## Search among crystals of four elements for a given effective electron mass

Sought: which of 10 crystals of four elements has an effective electron mass of 0.581 mₑ, within 0.020 mₑ. The effective electron mass is calculated with r2SCAN in VASP, one candidate at a time.

Values of band gap from earlier calculations are given for each candidate in the table below.

```
candidate	structure	band gap (eV)
LaAl2BiO6	P4/nbm	3.43
KLaSn2O6	I-42m	2.42
ScAl2BiO6	R3	3.46
Cd2Pb3Te4Se	Cm	0.31
MgAg2SnSe4	I-42m	0.44
Mg3Zn3Cd2Se8	Cmm2	2.06
Na4SeSO8	F222	4.64
AlGa4BN6	P3m1	2.88
ScNbSi2O8	I-4m2	3.34
Al3Ga2Sb4As	Imm2	0.86
```

The choice was guided by earlier results for crystals of four elements: where the band gap is larger, the effective electron mass is mostly larger as well.

A first calculation, for Mg3Zn3Cd2Se8, gives 0.158 mₑ.

Below target, so the next candidate has a larger band gap: AlGa4BN6 at 2.88 eV, giving 0.269 mₑ.

To bring the result up, ScAl2BiO6 is calculated next, with a larger band gap of 3.46 eV. It gives 0.606 mₑ.

From a straight line through the two latest results, a band gap of about 3.42 eV is expected to meet the target. LaAl2BiO6, with 3.43 eV, is nearest among the remaining ones. Result: 0.586 mₑ.

With this, a crystal matching the target of 0.581 mₑ is identified. The search ends here.